This report tracks a search for the biaxial strain in the (111) plane that brings the density of V3Si (Pm-3n) to 5.87 g/cm³ within 0.01 g/cm³, using PBE in VASP 6.6.1. Runs are possible only at -3, -2, -1 and 0 %.

We start at 0 % and obtain 5.78 g/cm³. It is known that stretching a crystal usually lowers its density. With the value too low, the next setting is −1 %, and it gives 5.83 g/cm³.

By a straight line through the last two points, the target lies near −1.8 %. At −2 %, the closest available, the result is 5.89 g/cm³. Outcome: no suitable setting. The results for the neighbours −2 % and −1 % enclose 5.87 g/cm³, both outside the tolerance. −2 % is closest, giving 5.89 g/cm³. The line through both results meets the target at roughly −1.7 %.